The search covers 16 crystals of four elements, looking for one with an effective electron mass of 0.31 mₑ, within 0.05 mₑ. Each candidate is calculated separately with r2SCAN in the unnamed plane-wave code.

Earlier calculations give the band gap of each candidate, as listed below.

```
candidate,structure,band gap (eV)
Th4Se3SO4,I4mm,1.31
Ti2GeSnO8,Pmmm,1.89
Sr2HfTiO6,Amm2,3.14
YBiTeO2,I4mm,1.22
Ga2In2SbP3,Cmm2,0.38
MgCd3Se2S2,P3m1,1.41
Hg2Pb2TeSe3,Fmm2,0.35
MgZn4S3O2,Imm2,1.34
SiSnPb2O8,Immm,0.42
Li2LuInO4,I-4m2,3.17
K3PSe2S2,Fmm2,2.54
Sr2MgWO6,I4/m,3.45
KLaHf2S6,P4/mmm,0.81
ZnCdHg4S6,Cm,0.42
La2AsClF2,P4mm,0.60
Zn2Cd2HgS5,R3m,1.05
```

Within crystals of four elements, earlier results link a larger band gap to a larger effective electron mass in most cases. That link steers the choice. Calculated first, Ga2In2SbP3 yields an effective electron mass of 0.07 mₑ. The result is too low. Aiming higher, we pick a candidate with a larger band gap, namely La2AsClF2 with 0.60 eV, and obtain 0.32 mₑ. This is the crystal the search was looking for, found after two runs.